### Search among crystals that contain zinc for a given maximum zone-centre phonon frequency without LO shift

The question is which of 10 crystals that contain zinc reaches a maximum zone-centre phonon frequency without LO shift of 1380.53 cm⁻¹, with a tolerance of 20.00 cm⁻¹. Candidates are calculated individually with PET-OMat-S in UPET. Each candidate's mean atomic mass is known beforehand and is given in the table below.

| candidate | structure | mean atomic mass (u) |
|---|---|---|
| MgZn4Se4S | R3m | 63.38 |
| ZnIn2O4 | spinel | 51.29 |
| NbZnNi2 | P4/mmm | 68.92 |
| Zn3BeS4 | P-43m | 41.67 |
| Mg2Zn5CdTe8 | R3m | 94.30 |
| ZnSnN2 | P3m1 | 53.03 |
| ZnFeC2O6 | R-3 | 24.12 |
| ZnPbS2 | R3m | 84.17 |
| YZnIn | Imma | 89.70 |
| Zn3Ga2Pt3 | Pm | 115.10 |

The candidates are crystals that contain zinc. For such crystals that contain zinc, earlier results link a higher mean atomic mass with a lower maximum zone-centre phonon frequency without LO shift in most cases. The choice relies on this link.

Starting with Zn3BeS4, the result is 481.63 cm⁻¹.

The value falls short of the target, so the search moves to a lower mean atomic mass. ZnFeC2O6, at 24.12 u, gives 1372.19 cm⁻¹.

This crystal meets the target, which ends the search.